Among 13 crystals of four elements, find one with a volume per atom of 13.034 Å³ (tolerance 0.600 Å³). Calculations: r2SCAN+rVV10 in the unnamed plane-wave code, one candidate per run. For all candidates the mean atomic mass is known already:

\begin{tabular}{lr}
\hline
candidate & mean atomic mass (u) \\
\hline
Ge4SnTe4Se (R3m) & 99.86 \\
ScZnAlO4 (Imma) & 28.76 \\
NiCu7Ag2Ir2 (Pmm2) & 91.97 \\
La2MgMnO6 (R-3) & 45.31 \\
HfAl2SnO6 (P4/mmm) & 44.72 \\
AlGa2InO6 (R3) & 37.72 \\
Zr2Pb2N3F3 (Pmmm) & 69.59 \\
Hf6Co3NiSi6 (Cm) & 92.18 \\
GaInSeS (P-6m2) & 73.89 \\
AlGaBN3 (P3m1) & 24.92 \\
Li4TiCO6 (C2) & 15.30 \\
Y5Sc3In4N12 (I-4m2) & 50.28 \\
Ba2SrTi3O9 (P-3m1) & 43.32 \\
\hline
\end{tabular}

Among crystals of four elements, those with a higher mean atomic mass have mostly had a larger volume per atom in earlier results. That guides which candidate to try.

I started with Li4TiCO6. Its volume per atom comes out as 9.771 Å³. As the value fell short of the target, ScZnAlO4, whose mean atomic mass is higher at 28.76 u, was calculated next and gave 10.557 Å³. A straight line through the last two results puts the target at a mean atomic mass of about 71.18 u. Closest among those left is Zr2Pb2N3F3 (69.59 u), which gives 14.908 Å³. By a linear estimate the target needs a mean atomic mass of about 52.00 u. I ran Y5Sc3In4N12 (50.28 u), the nearest remaining, and got 13.152 Å³. It matches 13.034 Å³, which ends the search after four runs.